### Which of the crystals of space group P6_3/m has the wanted maximum zone-centre phonon frequency without LO shift

The target is a maximum zone-centre phonon frequency without LO shift of 866 cm⁻¹, with a tolerance of 30 cm⁻¹. The candidates are 9 crystals of space group P6_3/m. The maximum zone-centre phonon frequency without LO shift comes from PBE calculations in VASP 6.6.1, one crystal at a time.

The mean atomic mass of each candidate is already known and listed below.

| candidate | mean atomic mass (u) |
|---|---|
| Sn3N4 | 58.9 |
| LaBr3 | 94.7 |
| LaCl3 | 61.3 |
| SiAs2O7 | 29.0 |
| Ge3N4 | 39.1 |
| Si3N4 | 20.0 |
| SiSb2O7 | 38.4 |
| NaMo3S3 | 58.1 |
| SiP2O7 | 20.2 |

Earlier results for crystals of space group P6_3/m show that a higher mean atomic mass mostly goes with a lower maximum zone-centre phonon frequency without LO shift. This guides the choice of candidates.

1. First candidate: NaMo3S3, with a maximum zone-centre phonon frequency without LO shift of 351 cm⁻¹.
2. Too low. SiAs2O7 is chosen next for its lower mean atomic mass of 29.0 u. The result is 1036 cm⁻¹.
3. Linear estimate from the last two results: mean atomic mass of about 36.2 u. Nearest remaining candidate: SiSb2O7, at 38.4 u. Result: 963 cm⁻¹.
4. This is too high. A crystal with a higher mean atomic mass is next: Ge3N4, with 39.1 u. It gives 866 cm⁻¹.

That is close enough to 866 cm⁻¹. This crystal is the one looked for.